## Reaching a chosen maximum zone-centre phonon frequency without LO shift in ZrN (NiAs type) by adjusting the strain along [0001] under uniaxial stress

The target is a maximum zone-centre phonon frequency without LO shift of 466 cm⁻¹ (within 1 cm⁻¹) for ZrN (NiAs type). Calculations with PBEsol in VASP 6.6.1 locate the required strain along [0001] under uniaxial stress. Within this study, simulations are restricted to -1, -0.5, 0, +0.5 and +1 %.

At 0 %, the initial calculation yields 460 cm⁻¹.

Below target after one run, the search continues at +0.5 %, with a result of 454 cm⁻¹.

The linear estimate from the last two runs is about -0.50 %. At -0.5 %, nearest to it, the result is 466 cm⁻¹.

This lies within the tolerance of the target, so the search ends after three runs.